At which pressure does the volume per atom of Ge6TeSe5 (C2/m) come to 22.637 Å³, give or take 0.050 Å³? We answer this with r2SCAN runs in VASP. The available settings are limited to 0, 0.5, 1 and 2 GPa, and the answer must be sought among these.

Starting point 0 GPa, result 23.662 Å³. 1 GPa is the next setting to try, since the current value is too high and pressure lowers the volume per atom. It comes out at 23.088 Å³. Drawing a straight line through the last two points puts the target near 1.79 GPa. So next is 2 GPa: 22.609 Å³. That matches 22.637 Å³ within the tolerance. Search finished.